Screening crystals of three elements for a target minimum direct gap

We search 12 crystals of three elements for a crystal whose minimum direct gap is 7.26 eV to within 0.10 eV. Each candidate is calculated separately with G0W0@PBE, using VASP. The crystal structures used here had been relaxed beforehand with r2SCAN.

We already have the mean atomic mass for each crystal, as follows.

```
candidate                  mean atomic mass (u)
ScAl3O6 (Cm)                               22.2
Na2GeO3 (Cmc2_1)                           27.8
ScInO3 (P3m1)                              41.6
LaTlSe2 (R-3m)                            125.3
Al2SbAs (P3m1)                             62.7
SnSiO4 (Pnc2)                              35.1
In2SeS (Pmn2_1)                            85.2
HfTiO4 (P4/nbm)                            48.4
CaHfO3 (cubic perovskite)                  53.3
In2Si2O7 (C2/m)                            36.2
SiGeO4 (Cmmm)                              27.5
ScGaO3 (P6_3/mmc)                          32.5
```

For crystals of three elements, earlier results suggest that the minimum direct gap is mostly smaller where the mean atomic mass is higher. We use this as a guide. The first candidate is Al2SbAs, and its minimum direct gap comes out as 1.26 eV. The value is too low. ScAl3O6, whose mean atomic mass is lower at 22.2 u, comes next and gives 7.24 eV. This crystal therefore meets the target of 7.26 eV, and the search is complete.